At which share of W replaced by Mo does the mean nearest-neighbour distance of W2Se3S (single layer) reach 2.4546 Å, within 0.0004 Å? Calculations with PBEsol in GPAW 26.7.0 answer this. Only the settings 0, 25, 50, 75 and 100 % are available for runs.

A first run at 100 % yields 2.4522 Å. Result of the first run, at the edge of the range: too low. The search therefore moves to the only side left and runs 50 %, obtaining 2.4571 Å. The linear estimate from the last two runs is about 76 %. The next run uses the nearest available setting, 75 %, and gives 2.4547 Å. That is close enough to 2.4546 Å, and no further runs are made.